Which of 10 crystals that contain selenium has a band gap of 1.4 eV, within 0.1 eV? The band gap is calculated for one candidate at a time, with HSE06@PBE in GPAW. The crystal structures were relaxed beforehand with another method, r2SCAN. The candidates and their known mean atomic masses are listed below.

| candidate | mean atomic mass (u) |
|---|---|
| AlGaCdSe4 (I-4) | 75 |
| ZnCd3TeSe2S (Cm) | 90 |
| Zn6Te4SeS (P3) | 84 |
| Ge4SnTe4Se (Cm) | 100 |
| Zn3TeSeS (Imm2) | 72 |
| LiInSe2 (Pna2_1) | 70 |
| CsNaSe (half-Heusler) | 78 |
| SnSe (rock salt) | 99 |
| Ba4Ge2TeSe4S3 (Pm) | 88 |
| HgSe (P3_121) | 140 |

For crystals that contain selenium, earlier results link the mean atomic mass and the band gap. A higher mean atomic mass mostly means a smaller band gap. The choice of candidates follows this rule.

1. First, Zn3TeSeS is calculated. The result is 2.0 eV.
2. Since the value is too high, we move to a higher mean atomic mass. The candidate is Ba4Ge2TeSe4S3 (88 u), which gives 2.4 eV.
3. For Ba4Ge2TeSe4S3, the value moved away from the target. The rule of thumb fails here, and the mean atomic mass alone does not decide the result. The search continues. Since the value is too high, we move to a higher mean atomic mass. The candidate is Ge4SnTe4Se (100 u), which gives 0.7 eV.
4. A linear estimate from the last two results gives a mean atomic mass of about 95 u. The closest remaining candidate is SnSe, at 99 u. It gives 0.0 eV.
5. The result for SnSe moved away from the target, against the rule of thumb. So the mean atomic mass is not all that counts. The search goes on. Since the value is too low, we move to a lower mean atomic mass. The candidate is ZnCd3TeSe2S (90 u), which gives 1.4 eV.

The result is close enough to the target of 1.4 eV. This crystal is the answer, found after five runs.